Calculations with PET-MAD-S 1.6 in UPET 0.3.1 are used to find which of 8 crystals of two elements reaches a density of 5.86 g/cm³, within 0.10 g/cm³. We go through the candidates one by one.

We start from what is known. The following table lists the mean atomic mass of each candidate.

```
candidate         mean atomic mass (u)
Ti3Au (Pm-3n)                     85.1
Ru9Mo (P-6m2)                    100.6
LaB6 (Pm-3m)                      29.1
CdO2 (Pa-3)                       48.1
ZrB2 (P6/mmm)                     37.6
RuSi2 (fluorite)                  52.4
V2H (C222)                        34.3
RhSb3 (Im-3)                     117.0
```

For crystals of two elements, earlier results suggest a pattern. Where the mean atomic mass is higher, the density is mostly higher as well. We let this guide the search. First in line is ZrB2. The calculated density is 6.09 g/cm³. The value is above the target. We therefore choose V2H, which has a lower mean atomic mass of 34.3 u, and obtain 5.85 g/cm³. This is within the tolerance of the target, so this crystal is the one we were looking for.